The share of Si replaced by Sn that gives Si3Ge3N8 (Pm) a chosen formation energy

The search varies the share of Si replaced by Sn until the formation energy of Si3Ge3N8 (Pm) matches −0.6235 eV/atom within 0.0400 eV/atom, using PET-OMat-S in UPET. Only the settings 0, 33.3, 66.7 and 100 % are available for this search.

A first run at 66.7 % returns −0.1076 eV/atom. This is above the target. One run does not show which way to move, so a second run follows at 0 %. It gives −0.6183 eV/atom. This meets the target of −0.6235 eV/atom within the tolerance, so no further run follows.